Finding the share of V replaced by Nb that gives V3Ni (Pm-3n) the wanted Debye temperature

Which share of V replaced by Nb gives V3Ni (Pm-3n) a Debye temperature of 511 K, within 7 K? Calculations with r2SCAN in the unnamed plane-wave code will tell us. Our options for the calculation are 0, 16.7, 66.7, 83.3 and 100 %. Any answer has to be one of these.

At 100 %, the first calculation comes out at 411 K. Look at where we started: an end of the range, and the value was already too low. Only one direction is left, so we go to 83.3 %, which gives 422 K. We moved toward the target but fell short. Continuing in the same direction to 16.7 % gives 511 K. Close enough to 511 K, and the search ends after three runs.